The question addressed here is at which biaxial strain in the (001) plane the density of Zn2TeSe (Pm) reaches 5.62 g/cm³, within 0.01 g/cm³, and it is answered by Stillinger-Weber calculations in LAMMPS. Calculations are available only at -2.25, -1.5, -0.75 and 0 %, so the answer can be given only in terms of these settings.

At 0 %, the initial run produces 5.47 g/cm³. It is established that stretching a crystal usually lowers its density. As the value found up to this point is too low, the search continued at -0.75 %, where the calculation gave 5.52 g/cm³. A linear estimate from the two latest runs gives about -2.25 % for the target, and the nearest available setting, -2.25 %, produces 5.62 g/cm³. No further calculation is required, as this result already lies within the tolerance.